Crystals that contain scandium screened for a target maximum zone-centre phonon frequency without LO shift

From a set of 8 crystals that contain scandium, a crystal with a maximum zone-centre phonon frequency without LO shift of 490 cm⁻¹ (tolerance 6 cm⁻¹) is sought. The calculations are carried out with BLYP in SIESTA 5.4.2, for one candidate at a time. For each candidate, the mean nearest-neighbour distance is available from earlier work and appears in the table below.

```
candidate           mean nearest-neighbour distance (Å)
ScN (zinc blende)                                2.1384
Sc3InB (Pm-3m)                                   2.5666
ScGa2BiO6 (R3)                                   2.0386
ScCu2IN2 (I-4m2)                                 2.2381
Sc3PbB (Pm-3m)                                   2.5670
Sc2PI3 (P4/mmm)                                  2.8839
ScAl3C3 (P6_3/mmc)                               2.1006
Sc3SnB (Pm-3m)                                   2.5499
```

In earlier results for crystals that contain scandium, those with a larger mean nearest-neighbour distance have, for the most part, a lower maximum zone-centre phonon frequency without LO shift. The selection of candidates takes this into account.

The search begins with Sc3PbB, for which the calculated maximum zone-centre phonon frequency without LO shift is 441 cm⁻¹.

This lies below the target. With its smaller mean nearest-neighbour distance of 2.5499 Å, Sc3SnB is calculated next and gives 442 cm⁻¹.

Too low. The search turns to ScCu2IN2, whose mean nearest-neighbour distance of 2.2381 Å is smaller, and finds 487 cm⁻¹.

The result is within the tolerance, and the search ends with this crystal.